The distance to the site's neighbours of TiSi2 (Fddd) as a function of share of Ti replaced by Mg

At which share of Ti replaced by Mg does the distance to the site's neighbours of TiSi2 (Fddd) reach 2.7664 Å, within 0.0040 Å? Calculations with HSE06 in the unnamed plane-wave code are used to answer this. Calculations are available at 0, 6.25, 12.5 and 25 % and at no other settings.

At 0 %, the starting point, the result is 2.6625 Å. Too low a value from the first run, made at the end of the available range, leaves only one direction open. The next run therefore uses 6.25 % and gives 2.7639 Å. Here the result agrees with the target of 2.7664 Å to within the tolerance, and the search closes after two runs.